Screening crystals of space group P3m1 for a chosen maximum zone-centre phonon frequency without LO shift

In this section I try to find which of 15 crystals of space group P3m1 has a maximum zone-centre phonon frequency without LO shift of 753 cm⁻¹ to within 20 cm⁻¹, calculating the maximum zone-centre phonon frequency without LO shift of one candidate after another with SevenNet-0 in SevenNet. The following table summarises the mean nearest-neighbour distance of each candidate as known from earlier calculations.

| candidate | mean nearest-neighbour distance (Å) |
|---|---|
| ScGaN2 | 2.004 |
| Pb6TeSe5 | 3.021 |
| Co6Ag5Ru3 | 2.580 |
| LaGdO3 | 2.367 |
| ZnCdSeS | 2.445 |
| CuAgSn2 | 2.801 |
| In2NiAgPd | 2.667 |
| AgRh2Ru | 2.698 |
| TiNbC | 2.139 |
| Al2InB3N6 | 1.674 |
| GaCo3Cu4 | 2.502 |
| ScGaIn4N6 | 2.105 |
| Ni4Cu5Sn3 | 2.563 |
| Cu2ICl | 2.411 |
| ZrHfSiO6 | 2.002 |

Since earlier results for crystals of space group P3m1 show that a larger mean nearest-neighbour distance generally comes with a lower maximum zone-centre phonon frequency without LO shift, this was used as a guide in the search.

The first candidate is CuAgSn2, whose maximum zone-centre phonon frequency without LO shift comes out as 128 cm⁻¹. This is too low, so the next candidate should have a smaller mean nearest-neighbour distance: ScGaN2, with a mean nearest-neighbour distance of 2.004 Å, which gives 610 cm⁻¹. A linear estimate from the last two results places the target near a mean nearest-neighbour distance of 1.768 Å. Among the candidates left, Al2InB3N6 is closest at 1.674 Å, and its result is 1211 cm⁻¹. From a linear estimate based on the last two results, the target lies at a mean nearest-neighbour distance of about 1.925 Å. I therefore chose ZrHfSiO6, the nearest remaining candidate with 2.002 Å, which gives 740 cm⁻¹. This value is sufficiently close to the target, so this crystal is the one the search was aiming for.